The question is which of 12 crystals that contain indium reaches an estimated Vickers hardness of 3.35 GPa, within 0.10 GPa. Candidates are calculated one after another using PET-MAD-S 1.6+D3(BJ) in UPET. Each candidate and its formation energy, computed earlier:

| candidate | structure | formation energy (eV/atom) |
|---|---|---|
| In5As3P2 | R3m | -0.36 |
| Al2Ga2InSb5 | Cm | -0.21 |
| Al3In3As2P4 | Cm | -0.49 |
| In3SbAsP | P3m1 | -0.27 |
| AlIn4Sb5 | R3m | -0.20 |
| Ga3In3Sb2As2P2 | Pmm2 | -0.29 |
| Ga3In3Sb2As2P2 | Pmn2_1 | -0.30 |
| In4AsP3 | Pm | -0.35 |
| Al4GaInN6 | P1 | -1.25 |
| AlIn2AsP2 | Cm | -0.44 |
| AlGa3In2P6 | C2 | -0.48 |
| Ga2InSb3 | P3m1 | -0.18 |

In crystals that contain indium, formation energy is a useful guide, since earlier results mostly pair a higher formation energy with a lower estimated Vickers hardness. First candidate: Ga3In3Sb2As2P2 (Pmm2), with an estimated Vickers hardness of 4.59 GPa. That is too high, so the next candidate should have a higher formation energy: AlIn4Sb5, with -0.20 eV/atom, which gives 3.34 GPa. Found after two runs: this crystal is within the tolerance of the target value.